The goal is a density of 7.005 g/cm³ for SrCu4As2 (R-3m), within 0.010 g/cm³. We vary the biaxial strain in the (0001) plane and calculate with r2SCAN in VASP 6.6.1. Calculations are available only at -3, -2, -1 and 0 %.

The search begins at 0 %, with a result of 6.918 g/cm³. The value so far is too low. Since stretching a crystal usually lowers its density, the next run uses -1 %. It gives 7.009 g/cm³. It matches the target of 7.005 g/cm³ within the tolerance. No further runs are needed. An interpolation between the runs places exactly 7.005 g/cm³ at about -0.96 %.